Goal: find the biaxial strain in the (001) plane that brings the density of TiGe2 (Fddd) to 6.802 g/cm³, give or take 0.020 g/cm³. Method: PET-OMat-S, code: UPET. Runs are possible only at -2.25, -1.5, -0.75 and 0 %.

The first run, at 0 %, gives 6.601 g/cm³. The value so far is too low. Since stretching a crystal usually lowers its density, the next setting to try is -1.5 %, which gives 6.755 g/cm³. Fitting a straight line to the last two runs gives an estimate of about -1.96 %. We take -2.25 %, as close as we can get, and obtain 6.833 g/cm³. The search ends without a match. The target of 6.802 g/cm³ lies between the results for -2.25 % and -1.5 %, which are neighbouring settings, but neither result is within the tolerance. The closer one is -2.25 %, with 6.833 g/cm³. A straight line between the two results reaches the target at about -1.95 %.